# In search of the right strain along [100] under uniaxial stress: the uniaxial stress of ZrTiPb2O6 (Pmm2)

Calculations with PBEsol, performed in VASP, are used to locate the strain along [100] under uniaxial stress at which ZrTiPb2O6 (Pmm2) has a uniaxial stress of 2.4 GPa, within 0.2 GPa. Within this study, a crystal can be computed at -1.5, -0.75, +0.75 and +1.5 % only.

An initial run is made at -1.5 %, and it gives -2.2 GPa. It is well established that more stretching needs more tensile stress. As the current result was too low, the setting +0.75 % was the sensible next choice, and it returned 1.2 GPa. A straight line through the previous two results meets the target at approximately +1.54 %. Running at the nearest available setting, +1.5 %, gives 2.4 GPa. The result falls within the tolerance, which concludes the search.

Taken together, the runs described above are set out in the table that follows, in chronological order.

| strain (%) | uniaxial stress (GPa) |
|---|---|
| -1.5 | -2.2 |
| 0.75 | 1.2 |
| 1.5 | 2.4 |